The aim is to find the biaxial strain in the (001) plane at which the maximum zone-centre phonon frequency without LO shift of Si2GeSn (Pmm2) reaches 436.7 cm⁻¹, within 0.8 cm⁻¹. Calculations with PET-OMAD-S in UPET are used to answer this. Only the settings 0, +0.75, +1.5 and +2.25 % were available for the runs.

Starting from +0.75 %, the first result is 443.0 cm⁻¹. To learn which way the value moves, a second run is made at +1.5 %, since the result so far is too high. This run gives 437.2 cm⁻¹. The value is close enough to the target, and the search ends after two runs.